**Setting strain along [001] under uniaxial stress to reach a chosen volume per atom in Co4NiSi10 (C2/m)**

At which strain along [001] under uniaxial stress does the volume per atom of Co4NiSi10 (C2/m) reach 12.92 Å³, within 0.01 Å³? This is determined here through PBE calculations in the unnamed code. Only the settings -1.6, -0.8, 0, +0.8 and +1.6 % are accessible to the calculations.

The first run, at 0 %, gives 12.89 Å³.

At this stage the result is too low. It is known that stretching a crystal usually gives it more volume. The search therefore moves to +0.8 %, where the value is 12.92 Å³. This meets the target within the tolerance. The search concludes after two runs.